The task is to find the share of Mo replaced by Sr at which Mo (bcc) has a lattice parameter a of 3.1824 Å, within 0.0020 Å. The calculations are carried out with PET-OMat-S in UPET. The set of available settings is limited to 0, 1.85, 3.12 and 6.25 %.

The first calculation is made at 6.25 % and gives 3.1998 Å. At the extreme setting the value is too high. With no setting further out to try, the search has to continue on the opposite side, and 1.85 % is the next candidate. Its result is 3.1732 Å. A straight line through the last two runs reaches the target at about 3.4 %. The nearest available setting is 3.12 %, which gives 3.1829 Å. This is within the tolerance, so the search stops here.